Target volume per atom among crystals that contain silicon

Which of 11 crystals that contain silicon has a volume per atom of 33.32 Å³, to within 0.80 Å³? Calculations with PBE in VASP, one candidate at a time, answer this. We already have the mean atomic mass for all the candidates. It is given in the table below.

| candidate | mean atomic mass (u) |
|---|---|
| Si3B4 (P6_3/m) | 18.2 |
| Si5Se (P-62m) | 36.6 |
| Si2BiTe2 (P4/mmm) | 104.1 |
| CaSiN (P4/mmm) | 27.4 |
| Si5Ge (P6_3mc) | 35.5 |
| Si5C3 (P-43m) | 22.1 |
| Al3Si2N3 (Pmm2) | 22.4 |
| SiB (WC type) | 19.4 |
| Si3S (Im-3m) | 29.1 |
| Ca2SiSe6 (Fm-3m) | 64.7 |
| Nd3Si2I (R3m) | 102.6 |

The choice is guided by earlier results for crystals that contain silicon, in which candidates with a higher mean atomic mass mostly have a larger volume per atom.

We start with CaSiN, which gives 26.44 Å³.

Too low, then, so we look for a higher mean atomic mass and pick Ca2SiSe6 (64.7 u). The result is 23.95 Å³.

Against the rule of thumb, Ca2SiSe6 ends up further from the target. The mean atomic mass is therefore only part of the picture, and the search continues. Since the value is too low, a crystal with a higher mean atomic mass comes next. That is Nd3Si2I, at 102.6 u, and it yields 33.37 Å³.

This is the crystal in question, found after three runs.